# Volume per atom of ZnPb2TeS2 (I4mm) as a function of pressure

The aim is the pressure giving ZnPb2TeS2 (I4mm) a volume per atom of 26.9 Å³, within 0.2 Å³, found by PET-OMAD-S calculations in UPET. The computed data cover only the settings 0, 1.5, 3, 4.5 and 6 GPa.

The search starts at 0 GPa, with 27.5 Å³.

It is known that pressure lowers the volume per atom. As the value obtained so far is too high, 1.5 GPa is chosen next and yields 26.5 Å³. The search finds no suitable setting. Results for 0 GPa and 1.5 GPa, which are neighbours, bracket 26.9 Å³ without either falling within the tolerance. Interpolating linearly between them gives about 0.9 GPa, while the closest actual setting is 1.5 GPa, at 26.5 Å³.